Searching crystals that contain gallium for a wanted effective electron mass

We look for an effective electron mass of 0.182 mₑ, within 0.005 mₑ, among 12 crystals that contain gallium. The effective electron mass is calculated with PBE in GPAW 26.7.0, one candidate at a time. Before these calculations, the structures had been relaxed with r2SCAN.

First, the band gap of every candidate. Earlier calculations give these values:

```
candidate          band gap (eV)
AlGa3P2N2 (Cm)              0.41
Al3Ga2Sb4As (Cm)            0.58
AlGaCdS4 (I-4)              2.47
ZnGaInTe4 (I-4)             1.01
Ga2HgS4 (Ama2)              0.66
Ga2HgS4 (Aem2)              1.07
AlGaSbP (I-4m2)             0.40
Ga2Se3 (Pnma)               1.32
Ga2CdS4 (I-4)               2.26
Zn2Ga3InO8 (R-3m)           2.05
GaAl3As4 (Cm)               1.11
GaCdS2Cl (P2/m)             0.73
```

Earlier results give us a rule of thumb for crystals that contain gallium. When the band gap is larger, the effective electron mass is mostly larger too. This guides which candidate we try.

1. The first candidate is AlGaSbP. Its effective electron mass comes out as 0.086 mₑ.
2. We are below the target. So we look for a larger band gap. Ga2Se3, at 1.32 eV, gives 0.180 mₑ.

That is close enough to 0.182 mₑ. This crystal is the one we wanted.